Here the strain along [110] under uniaxial stress serves as the setting to be tuned. The goal is a mean nearest-neighbour distance of 2.7301 Å for PtW (P4/mmm), within 0.0010 Å, as calculated with PBE in Quantum ESPRESSO 7.5. The available runs cover the settings -4.5, -3, -1.5 and 0 %. No other setting can be run.

At -3 %, the result is 2.7222 Å.

The last result was too low. The correction follows from the fact that stretching a crystal usually moves its atoms apart. The next run was made at -1.5 %. This gave 2.7296 Å. With this result, the target of 2.7301 Å is met within the tolerance. The search is complete.